We looked for the biaxial strain in the (0001) plane that brings the Fermi velocity of Ni2AsP (P-6m2) to 5.13 ×10⁵ m/s, with a tolerance of 0.03 ×10⁵ m/s, using PBEsol in GPAW 26.7.0. Only the settings 0, +1, +2 and +3 % were possible for the runs.

The first run, at 0 %, gives 5.58 ×10⁵ m/s. The value from the first run, at the extreme setting, was too high. With only one direction left to go, we moved on to +2 %. This run gave 5.11 ×10⁵ m/s. We stopped here, since this result is within the tolerance. In total the search took two runs.